MoS2 (single layer): biaxial strain in its plane required for a specified electron affinity

For MoS2 (single layer), the biaxial strain in its plane is varied until the electron affinity reaches 4.6 eV within 0.1 eV. All runs use PBE in SIESTA. The set of permitted settings is limited to 0, +1.5, +3 and +4.5 %.

The first run, at 0 %, gives 4.3 eV. With the first run at an end of the range and its value too low, only one direction is left to explore. The workflow continues with +3 %: 4.8 eV. From the last two runs, a linear estimate places the target at about +1.8 %. At +1.5 %, the nearest setting available, the result is 4.6 eV. With this result inside the tolerance, the workflow finishes after three runs.